Tuning the mean nearest-neighbour distance of MgTi4O8 (R-3m) by biaxial strain in the (0001) plane

Target: a mean nearest-neighbour distance of 1.983 Å for MgTi4O8 (R-3m), within 0.001 Å. Setting: biaxial strain in the (0001) plane. Method: LDA in CP2K 2026.2. Calculations are available only at 0, +0.5, +1 and +1.5 %.

A first run at +1 % yields 1.987 Å. So far the value is too high. The next setting is +0.5 %, chosen because stretching a crystal usually moves its atoms apart. It gives 1.983 Å. The target is reached within the tolerance. In total, two runs were made.